The question was which pressure gave IrO2 (rutile) a Poisson's ratio of 0.3835, within 0.0020. It was answered with calculations using PET-OMAD-S in UPET. The workflow allowed runs at 0, 3, 6, 9 and 12 GPa and at no other settings.

Starting at 0 GPa, the calculated value was 0.3430. The first run sat at one end of the range of settings and fell short of the target. With settings left on one side only, 6 GPa was chosen next. It gave 0.3615.

A straight line through the last two runs reached the target at about 13.1 GPa. The nearest setting available was 12 GPa, which gave 0.3821. With the result within the tolerance around the target of 0.3835, the search was complete after three runs.